**TiPtSi (half-Heusler): finding the biaxial strain in the (001) plane that gives a chosen density**

Goal: find the biaxial strain in the (001) plane at which TiPtSi (half-Heusler) has a density of 8.97 g/cm³ (±0.01 g/cm³). All runs used r2SCAN in VASP. Runs are only available at -2.4, -1.6, -0.8 and 0 %.

At 0 % the result is 8.90 g/cm³. Since stretching a crystal usually lowers its density and the value so far is too low, −0.8 % is the next setting to try. It gives 8.96 g/cm³. Close enough to 8.97 g/cm³, so that ends the search after two runs.